### Search for a specified bulk modulus among crystals of space group R3m that contain phosphorus

The objective is to find, among 12 crystals of space group R3m that contain phosphorus, a crystal whose bulk modulus is 53.29 GPa within 0.90 GPa. Each candidate is calculated separately with PET-OMat-S in UPET 0.3.1.

The table below lists the mean nearest-neighbour distance of each candidate, as known from earlier calculations.

```
candidate    mean nearest-neighbour distance (Å)
Al7As3P4                                    2.40
GaIn2As2P5                                  2.43
Al5Sb4P                                     2.60
Al4InAs2P3                                  2.42
Al3Ga2As2P3                                 2.41
Ni3Sn2PCl                                   2.33
Ga2AsP                                      2.41
Al2In3As3P2                                 2.52
In5AsP4                                     2.59
Al5Sb2As2P                                  2.51
AlGa4P5                                     2.38
Ga5Sb3AsP                                   2.54
```

Previous results for crystals of space group R3m that contain phosphorus suggest that a larger mean nearest-neighbour distance is mostly accompanied by a lower bulk modulus. The next candidate is chosen on this basis.

Starting with Al5Sb2As2P, the calculation yields a bulk modulus of 59.72 GPa. Since the result exceeds the target, the next candidate should have a larger mean nearest-neighbour distance. This is In5AsP4 (2.59 Å), which gives 55.80 GPa. The result lies above the target, so Al5Sb4P is taken next because of its larger mean nearest-neighbour distance of 2.60 Å. It gives 52.86 GPa. This is the crystal in question, and no further candidates are examined.